At what pressure does Ba2AgIO6 (Fm-3m) have a lattice parameter a of 8.44 Å, within 0.01 Å? PBE+D3(BJ) runs in SIESTA 5.4.2 are used to find out. At 0, 3, 6, 9 and 12 GPa a run is possible, and at no other setting.

At 0 GPa, the first result is 8.52 Å. So far the result is too high, and pressure usually shortens the lattice parameters. That points to 6 GPa, which gives 8.37 Å.

By a linear estimate, the target lies near 3.2 GPa. The next run uses the nearest setting, 3 GPa, and returns 8.44 Å. That is within the tolerance of the target, so the search ends.